# Determination of the biaxial strain in the (110) plane at which YN (rock salt) attains a given mean nearest-neighbour distance

At what biaxial strain in the (110) plane does the mean nearest-neighbour distance of YN (rock salt) come to 2.4311 Å? A result within 0.0010 Å is accepted, and each run is made with PBEsol in Quantum ESPRESSO 7.5. It is assumed that runs are possible at -1.6, -0.8, 0, +0.8 and +1.6 % and at no other settings.

The first run, at +0.8 %, gives 2.4332 Å.

It is known that stretching a crystal usually moves its atoms apart. With the current value too high, the setting is therefore moved to 0 %, and 2.4282 Å is obtained.

The target 2.4311 Å lies between the results for the neighbouring settings 0 % and +0.8 %, but neither result falls within the tolerance. The closest is obtained with +0.8 %, namely 2.4332 Å. A straight line between the two results reaches the target at about +0.46 %.